# Finding the pressure that gives CoNi2Si6 (I4/mmm) a chosen density

The question is at which pressure the density of CoNi2Si6 (I4/mmm) reaches 5.156 g/cm³. A tolerance of 0.008 g/cm³ is allowed. Calculations with PBEsol in VASP answer it. The search is limited to the settings 0, 1.5, 3, 4.5 and 6 GPa.

The search begins at 3 GPa. This gives 5.083 g/cm³. The value so far is too low. We know that pressure raises the density. The next setting is therefore 6 GPa. It gives 5.161 g/cm³. The result is close enough to 5.156 g/cm³. No further run is needed. An interpolation between the runs puts exactly 5.156 g/cm³ at about 5.81 GPa.